## Matching a target density within crystals of space group Pm-3m

We search among 15 crystals of space group Pm-3m for a crystal with a density of 7.3 g/cm³, within 0.4 g/cm³. We calculate the density for one candidate at a time with PBEsol in the unnamed code. The following table gives the known mean atomic mass of each candidate.

```
candidate  mean atomic mass (u)
NdB6                      29.87
Y3ZnN                     69.22
La4Se3S                  103.08
Hf4BN3                    95.85
NaLi3I4                   68.93
Sc3InN4                   38.21
Ti3AlGe                   48.64
CaCd3F8                   44.11
Zr4As3N                   75.46
Li4ClF3                   15.03
Lu4O                     143.18
Sc3AgN                    51.35
CsRb3H4                   49.17
SrCd3O4                   61.11
Na3LiH4                    9.99
```

Earlier results for crystals of space group Pm-3m show that those with a higher mean atomic mass mostly have a higher density, and this guides the choice of candidates. Sc3InN4 comes first, with a calculated density of 5.5 g/cm³. The value falls short of the target. We therefore choose SrCd3O4, whose mean atomic mass is higher at 61.11 u, and obtain 7.3 g/cm³. The value matches the target of 7.3 g/cm³ within the tolerance, so this crystal ends the search after two runs.